This search goes through 11 crystals of space group I4/mmm until one reaches a maximum zone-centre phonon frequency without LO shift of 285.2 cm⁻¹ within 20.0 cm⁻¹. Calculations use PET-OMAD-S in UPET 0.3.1, one candidate at a time. For each candidate, the bulk modulus is already known from previous calculations:

| candidate | bulk modulus (GPa) |
|---|---|
| Ba2SnO4 | 104.0 |
| Y2Sc2InN5 | 175.1 |
| Sr2Bi | 25.9 |
| BaZn2Si2 | 66.3 |
| TiAl4 | 84.0 |
| LaScPb | 50.2 |
| VRh8 | 272.8 |
| Hf2TaC3 | 255.3 |
| BaCu2Se2 | 59.6 |
| TaSi2 | 173.1 |
| HfH2 | 154.7 |

In earlier results for crystals of space group I4/mmm, the maximum zone-centre phonon frequency without LO shift is mostly higher where the bulk modulus is higher. The search relies on this within these crystals.

First, TaSi2 is calculated, giving a maximum zone-centre phonon frequency without LO shift of 334.1 cm⁻¹.

That is too high, so a crystal with a lower bulk modulus comes next: HfH2, with a bulk modulus of 154.7 GPa. It gives 1359.0 cm⁻¹.

The result for HfH2 moved away from the target, against the rule of thumb, so the bulk modulus is not all that counts. Since the value is too high, we choose LaScPb, whose bulk modulus is lower at 50.2 GPa. The result is 191.9 cm⁻¹.

Joining the last two results by a straight line gives a bulk modulus of about 58.6 GPa. BaCu2Se2, with 59.6 GPa, is nearest among those left and yields 175.3 cm⁻¹.

BaCu2Se2 goes against the rule of thumb: its result is further from the target, so other factors besides the bulk modulus matter. Since the value is too low, we choose TiAl4, whose bulk modulus is higher at 84.0 GPa. The result is 291.3 cm⁻¹.

This crystal meets the target of 285.2 cm⁻¹ within tolerance, so the search stops.